### Finding the pressure at which TiO2 (P4_2/mnm) reaches a target lattice parameter a

We want the pressure at which TiO2 (P4_2/mnm) has a lattice parameter a of 4.478 Å. A tolerance of 0.002 Å is allowed. The runs use Buckingham in LAMMPS. Runs are possible only at 0, 2.5, 5 and 7.5 GPa.

The search begins at 0 GPa, where the value is 4.493 Å. We try 5 GPa next, because the value is too high and pressure usually shortens the lattice parameters. The run gives 4.462 Å. The last two runs define a straight line. It meets the target at roughly 2.4 GPa. At 2.5 GPa, the nearest setting, we get 4.477 Å. Close enough. The search stops after three runs.